### In search of the right biaxial strain in the (001) plane: the mean nearest-neighbour distance of Ga6As5P (Cm)

At which biaxial strain in the (001) plane does the mean nearest-neighbour distance of Ga6As5P (Cm) come to 2.4561 Å, within 0.0020 Å? I tried to answer this with GFN1-xTB calculations in tblite. I could only run the calculations at -2.25, -1.5, -0.75 and 0 %, so the answer has to come from those settings.

I began with 0 %, which gives 2.4750 Å. So far the value was too high. It is well established that stretching a crystal usually moves its atoms apart, so the next setting to try was −1.5 %, and it gave 2.4550 Å. This is within the tolerance, so the search is over. By interpolation between the runs, 2.4561 Å itself lies at about −1.417 %.